In this protocol the pressure is varied until the bulk modulus of AgBr (rock salt), calculated with PBEsol in Quantum ESPRESSO, matches 83 GPa within 1 GPa. Only the settings 2, 4, 6 and 8 GPa are admissible in the runs, which means that the search proceeds over these values alone.

At 4 GPa, the starting point of the search, the result is 74 GPa. Because the value is too low and the direction of the change is not yet known, a second calculation is carried out at 2 GPa, giving 63 GPa. From a straight line through the last two points, the target should lie at about 5.6 GPa. The closest setting that can be used is 6 GPa, which yields 83 GPa. With this value inside the tolerance, the search is complete after three runs.